## Finding the biaxial strain in the (10-10) plane that brings CoRh (WC type) to a chosen maximum atomic spin moment

This search asks which biaxial strain in the (10-10) plane gives CoRh (WC type) a maximum atomic spin moment of 1.72 μB, to within 0.01 μB. Each step is a PBEsol calculation in VASP 6.6.1. Only the settings -2.4, -1.2, 0, +1.2 and +2.4 % are available for calculation.

Starting at 0 %, we get 1.83 μB. This exceeds the target. A second setting, -1.2 %, tells us more: it gives 1.78 μB. A linear estimate from the last two results points to about -2.6 %. We run the closest setting, -2.4 %, and get 1.71 μB. That is within the tolerance, so the search stops here.